# Band gap of Lu2YSc3O9 (P3m1) as a function of biaxial strain in the (0001) plane

At which biaxial strain in the (0001) plane does Lu2YSc3O9 (P3m1) reach a band gap of 5.21 eV, within 0.02 eV? This is determined by calculations with HSE06 in VASP. Input structures: relaxed with r2SCAN. The permitted settings are -3, -1.5, 0, +1.5 and +3 %. No other values can be requested.

The search starts at 0 %, which gives 5.13 eV.

This is too low. A single run does not show which direction raises the value, so a second run is made at -1.5 %. It gives 5.21 eV. That lies within the tolerance, so no further runs are made.